# Searching films that contain selenium for a wanted ionisation energy

Which of 12 films that contain selenium has an ionisation energy of 4.2 eV, within 0.1 eV? To find out, we run RPBE calculations in GPAW 26.7.0, one candidate per run. Before any of these calculations, the crystal structures had been relaxed with PBEsol, which is another method.

We can write down the band gap for each candidate, since earlier calculations already give it:

```
candidate          crystal structure                    film  band gap (eV)
Zn4CdSe4S(100)                  Imm2                   6.0 Å            2.1
MgZnSe2(11-20)                   R3m                   6.1 Å            2.4
CdSe(10-10)                 wurtzite                  11.2 Å            1.3
Sn2SeS(100)                   Pmn2_1                   4.1 Å            0.9
Zr3Se2O4(100)                      –  8 Å, Se at the surface            1.9
Zn3Te2Se(11-20)                 P3m1                   6.3 Å            1.8
In2SeS(100)                   Pmn2_1                   8.1 Å            1.0
Zn6TeSe3S2(100)                   C2                  17.9 Å            1.8
Sn2PbTe2Se(11-20)               P3m1                   6.6 Å            0.4
MgCdSe2(110)                   I-42d                  10.6 Å            2.1
Ti2SeO3(001)                       –  9 Å, Se at the surface            1.6
Hg2SeS(11-20)                   P3m1                   8.5 Å            1.0
```

Here is what guides the choice: among films that contain selenium, a larger band gap mostly goes with a higher ionisation energy, going by earlier results.

Our first calculation is for Ti2SeO3(001), which comes to 6.5 eV.

The value is too high. A crystal with a smaller band gap is taken next, Sn2PbTe2Se(11-20) (0.4 eV), and gives 4.3 eV.

So this is the crystal we were looking for.